A target substitution energy among niobium-doped crystals that contain nitrogen

Which of 13 niobium-doped crystals that contain nitrogen has a substitution energy of −0.70 eV, within 0.10 eV? We answer this one candidate at a time. Each calculation uses PET-OMat-S in UPET. The distance to the site's neighbours of every candidate is known from earlier calculations. It is shown below.

| candidate | crystal structure | defect | mean distance to neighbours (Å) |
|---|---|---|---|
| WMoN2 | Pmc2_1 | Nb-doped, cell of 32 atoms | 2.2371 |
| TaWMoN3 | R3 | Nb-doped, +0.75% biaxial strain in the (0001) plane, cell of 24 atoms | 2.2431 |
| Ta4CN | P-3m1 | Nb-doped, cell of 24 atoms | 2.2079 |
| Zr3HfN4 | Cmmm | Nb-doped, cell of 32 atoms | 2.3081 |
| Hf4TiN5 | I4/mmm | Nb-doped, cell of 50 atoms | 2.2846 |
| HfN | rock salt | Nb-doped, cell of 54 atoms | 2.3258 |
| Hf4C3N | Pm-3m | Nb-doped, cell of 32 atoms | 2.2855 |
| ZrTiN2 | R-3m | Nb-doped, cell of 28 atoms | 2.2751 |
| Hf3C2N | Immm | Nb-doped, cell of 30 atoms | 2.3019 |
| TiN | I4/mmm | Nb-doped, +2.25% biaxial strain in the (001) plane, cell of 32 atoms | 2.2022 |
| MoN | P6_3/mmc | Nb-doped, −0.8% biaxial strain in the (0001) plane, cell of 32 atoms | 2.1648 |
| Ti2CrN3 | P-3m1 | Nb-doped, cell of 24 atoms | 2.1646 |
| TiTaCN | R3m | Nb-doped, cell of 28 atoms | 2.2348 |

The choice rests on earlier results for niobium-doped crystals that contain nitrogen. There, a larger distance to the site's neighbours mostly comes with a higher substitution energy.

Nb-doped TiTaCN is calculated first. Its substitution energy is 0.20 eV. The result lies above the target. So we move to a smaller distance to the site's neighbours. Nb-doped TiN, with 2.2022 Å, gives 1.58 eV. The value for Nb-doped TiN moved further from the target. The tendency with distance to the site's neighbours does not hold here. The search proceeds. Since the value is too high, the search turns to a smaller distance to the site's neighbours, choosing Nb-doped Ti2CrN3 (2.1646 Å). It gives −0.76 eV. This crystal fits. The search is complete after three runs.